### Mean nearest-neighbour distance across crystals of four elements

Using PBEsol in VASP 6.6.1, candidates from 9 crystals of four elements are calculated one after the other until one has a mean nearest-neighbour distance within 0.04 Å of 2.10 Å. For guidance, the table gives the known mean atomic mass of every candidate.

```json
[
  {"candidate": "Sr6GeCO2 (Imm2)", "mean atomic mass (u)": 64.24},
  {"candidate": "GaSb3Te5Se (Imm2)", "mean atomic mass (u)": 115.20},
  {"candidate": "Mg2Zn3HgTe6 (P3m1)", "mean atomic mass (u)": 100.91},
  {"candidate": "Si3Ge3SnC (Pmm2)", "mean atomic mass (u)": 54.11},
  {"candidate": "CdPb3Te3Se (P4/mmm)", "mean atomic mass (u)": 149.47},
  {"candidate": "ZrTiGe2O6 (P4mm)", "mean atomic mass (u)": 38.03},
  {"candidate": "LaScAlN3 (P3m1)", "mean atomic mass (u)": 42.14},
  {"candidate": "BaWP2O8 (C2/m)", "mean atomic mass (u)": 42.59},
  {"candidate": "SrCaCd4Sb4 (C2/m)", "mean atomic mass (u)": 106.44}
]
```

Guiding the choice: in earlier results for crystals of four elements, those with a higher mean atomic mass mostly had a larger mean nearest-neighbour distance.

A first calculation on BaWP2O8 returns 1.68 Å. Below target, so the next pick is Sr6GeCO2, whose mean atomic mass, 64.24 u, is higher. Result: 2.60 Å. A linear estimate from the last two results places the target near a mean atomic mass of 52.47 u. The closest remaining candidate is Si3Ge3SnC (54.11 u), which gives 2.18 Å. The search ends here with no match after three runs. Going by the results so far and the rule that guided the search, the wanted crystal should have a mean atomic mass between 42.59 u and 54.11 u, but none of the untried candidates falls in that range. The closest result was for Si3Ge3SnC, at 2.18 Å.